**Screening crystals that contain silicon for a target band gap**

Here we search among crystals. There are 10 crystals that contain silicon to choose from. We want a band gap of 2.48 eV (within 0.10 eV). Each calculation uses GPAW with PW91 and covers one candidate. The crystal structures were relaxed beforehand, with PBE. Each candidate's mean atomic mass is known in advance. The table gives it:

| candidate | mean atomic mass (u) |
|---|---|
| PdPtSiGe (Pmn2_1) | 101 |
| Si2GeO6 (C2) | 25 |
| ZrTiSi2 (Pmn2_1) | 49 |
| SnSiO4 (C2) | 35 |
| Si2SnS6 (C2) | 41 |
| Si2SnO6 (C2) | 30 |
| ZnSiP2 (I-42d) | 39 |
| Si3Ge (Cmcm) | 39 |
| Co3NiSi8 (Pmmm) | 38 |
| Si2SnSe6 (C2) | 72 |

For crystals that contain silicon, past results show a trend. When the mean atomic mass is higher, the band gap is mostly smaller. We let this guide the search.

We start with ZrTiSi2. The result is 0.00 eV.

With the result below the target, the search moved to Si2GeO6, whose mean atomic mass is lower at 25 u, and obtained 4.55 eV.

Fit a straight line to the last two points. The target falls at a mean atomic mass of roughly 36 u. We pick SnSiO4 (35 u), the nearest one left. We get 2.46 eV.

This crystal is the one we were looking for.